The aim is to identify, from 12 sheets that contain tellurium, a crystal whose minimum direct gap equals 3.3 eV with a tolerance of 0.1 eV. Candidates are calculated one after another with r2SCAN+D3(BJ) in VASP. The mean nearest-neighbour distance of each candidate, known from earlier calculations, is listed below.

```
candidate	form	mean nearest-neighbour distance (Å)
BiSb3Te2Se4	3 layers	2.8249
WMoTe4	2 layers	2.7205
BiTeI	4 layers	3.1173
W3TeSe2S3	single layer	2.4743
Sb2Te3	single layer	3.0259
Ga2TeSe	turned 180°, Se over a hollow	2.4967
Mo2TeS3	single layer	2.4484
Hf2TeSeS2	2 layers	2.6113
TeSeO6	2 layers	1.8333
Mo2TeSe2S	single layer	2.4936
InBiTe2Se	single layer	2.9522
Ga2In4TeSe5	single layer	2.5824
```

Among sheets that contain tellurium, previous calculations show that a larger mean nearest-neighbour distance generally accompanies a smaller minimum direct gap. The selection is informed by this correlation.

1. The search starts with Mo2TeSe2S, yielding 1.5 eV.
2. Since the result lies below the target, the next candidate should have a smaller mean nearest-neighbour distance. The choice is TeSeO6 (1.8333 Å), giving 3.2 eV.

Agreement with 3.3 eV is achieved within the tolerance, identifying this crystal as the one sought.